The aim here is to find the share of N replaced by P at which TiTaN2 (P4/mmm) has a volume per atom of 14.069 Å³, give or take 0.300 Å³. Each run uses LDA in Quantum ESPRESSO. For this, the options are 0, 25, 50, 75 and 100 %, with nothing outside that list.

The search opens with a run at 50 %. The result is 12.654 Å³. That is below the target, and a single run does not show which way to move, so a second run is made at 25 %. It gives 11.027 Å³. Using a straight line through the two latest runs, the estimate is about 72 %. The nearest setting available is 75 %. Result: 14.074 Å³. This result is within tolerance, and the search is done.